**Finding the biaxial strain in its plane at which PtS2 (single layer) reaches a target band gap**

To find the biaxial strain in its plane at which the band gap of PtS2 (single layer) is 1.990 eV, within 0.020 eV, I ran a series of calculations with r2SCAN in VASP 6.6.1. I should add that I can only run the calculations at 0, +1, +2 and +4 % and at nothing in between.

To begin with I tried 0 %, which gave 2.041 eV. Since the starting run sat at the extreme end of the range and its result was already too high, the search could only move the other way. I tried +2 % next and got 1.911 eV. On a straight line through the previous two points the target falls at about +0.8 %. Taking the nearest setting, +1 %, gave 1.995 eV. Since this lies within the tolerance, the search was complete after three runs.

Below is the full list of those runs, kept in the order in which they were made.

| strain (%) | band gap (eV) |
|---|---|
| 0 | 2.041 |
| 2 | 1.911 |
| 1 | 1.995 |